We search 10 crystals that contain boron for a band gap of 3.76 eV within 0.07 eV, running SCAN in VASP 6.6.1 for one candidate after another. The crystal structures were relaxed beforehand with PBE. The mean atomic mass of each candidate is already known:

| candidate | structure | mean atomic mass (u) |
|---|---|---|
| BaCuB2O5 | C2 | 33.61 |
| AlB2N3 | I-4m2 | 15.10 |
| Al2In2BN5 | R3m | 36.44 |
| YNi2B2C | I4/mmm | 39.99 |
| InBAsP | P3m1 | 57.88 |
| MnCoB2 | P2_1/m | 33.87 |
| GaIn3BN5 | R3m | 49.50 |
| Ga3BP4 | R3m | 42.98 |
| AuB3P3 | Pm | 46.05 |
| Ag2B | rutile | 75.52 |

In earlier results for crystals that contain boron, the band gap is mostly smaller where the mean atomic mass is higher. The search relies on this within these crystals.

First, BaCuB2O5 is calculated, giving a band gap of 1.81 eV. Since the value is too low, we choose AlB2N3, whose mean atomic mass is lower at 15.10 u. The result is 3.75 eV. With this result, the sought crystal is found and the search is complete.